At which share of Ca replaced by Cd does the density of CaF2 (fluorite) come to 6.385 g/cm³, within 0.200 g/cm³? To answer this, vdW-DF-cx calculations are run in SIESTA at several settings. Runs are available only at the following settings: 0, 25, 50, 75 and 100 %.

A first run is made at 75 %. It gives 5.586 g/cm³. The value is too low. Since one run alone does not tell which direction raises it, a second run follows at 100 %, giving 6.420 g/cm³. That is close enough to the target of 6.385 g/cm³, and the search stops after two runs. From an interpolation between the calculated runs, the value of exactly 6.385 g/cm³ corresponds to about 99.0 %.